Here we look for the strain along [1-100] under uniaxial stress at which the volume per atom of Hf5CN4 (R-3m) equals 11.77 Å³, within 0.01 Å³, based on PBE calculations in VASP. Runs are available only at the following settings: -1.5, -0.75, 0, +0.75 and +1.5 %.

Starting at +1.5 %, the calculation gives 11.93 Å³.

The value so far is too high. Since stretching a crystal usually gives it more volume, the next setting to try is +0.75 %, and it gives 11.89 Å³.

A linear estimate from the last two runs points to about -1.50 %. The run is made at -1.5 %, the nearest available setting, and yields 11.77 Å³.

That is within the tolerance, so the search ends here.